Locating a desired value of volume per atom among crystals that contain hafnium

Among 13 crystals that contain hafnium, a crystal with a volume per atom of 18.3 Å³, within 0.4 Å³, was sought by calculating the volume per atom of one candidate after another with HSE06 in the unnamed plane-wave code. The mean atomic mass of each candidate is already known and is listed in the following table.

\begin{tabular}{lrr}
\hline
candidate & structure & mean atomic mass (u) \\
\hline
HfMoN2 & P312 & 75.61 \\
CaHfN2 & R-3m & 61.65 \\
Mg2HfTiO6 & R3 & 37.10 \\
HfSe2 & Pca2\_1 & 112.14 \\
HfMoSi2C4 & P3m1 & 47.33 \\
Ba3HfTi2O9 & P-3m1 & 55.35 \\
Ca3Zr2HfN6 & C2/m & 47.10 \\
HfZnCu2S4 & I-42m & 62.40 \\
Hf2NbN & Cmmm & 115.97 \\
HfCo2Ge2 & I4/mmm & 88.32 \\
Hf2N & CdI2 type & 123.66 \\
HfS & NiAs type & 105.28 \\
Hf2AlC & R-3m & 98.99 \\
\hline
\end{tabular}

Among crystals that contain hafnium, a higher mean atomic mass has in earlier results mostly gone with a larger volume per atom, which served as a guide in choosing the next candidate.

The first candidate is CaHfN2, whose volume per atom comes out as 13.0 Å³.

This is too low, so a crystal with a higher mean atomic mass is taken next: HfSe2, with a mean atomic mass of 112.14 u. It gives 22.9 Å³.

A straight line through the last two results puts the target at a mean atomic mass of about 88.68 u. Of the remaining candidates, HfCo2Ge2 comes closest with 88.32 u, and it gives 14.1 Å³.

The straight line connecting the two most recent results reaches the target at a mean atomic mass of about 99.69 u, so Hf2AlC, with 98.99 u, is calculated next. It gives 16.6 Å³.

Drawing a straight line through the last two points suggests a mean atomic mass of roughly 106.25 u, and HfS, at 105.28 u, is the closest candidate left. Its value is 16.8 Å³.

The search ended without a match. Taken together, the results and the rule that guided the search place the sought crystal at a mean atomic mass between 105.28 u and 112.14 u, yet none of the remaining candidates falls within that interval. The closest value obtained was that of HfS, at 16.8 Å³.